## Tuning the density of LaTiO3 (cubic perovskite) by biaxial strain in the (001) plane

Target: a density of 6.26 g/cm³ for LaTiO3 (cubic perovskite), within 0.02 g/cm³. The setting varied is biaxial strain in the (001) plane, and the density is calculated with r2SCAN+rVV10 using VASP. Only the following settings can be checked: -2.4, -1.2, 0, +1.2 and +2.4 %.

At -1.2 %, the starting point, the result is 6.53 g/cm³. Current result: too high. It is known that stretching a crystal usually lowers its density. That points to +1.2 %, which gives 6.35 g/cm³. The next setting comes from a straight line through the last two runs, which hits the target at roughly +2.4 %. Nearest available is +2.4 %, with 6.25 g/cm³. That is within tolerance of the target, so the search stops here.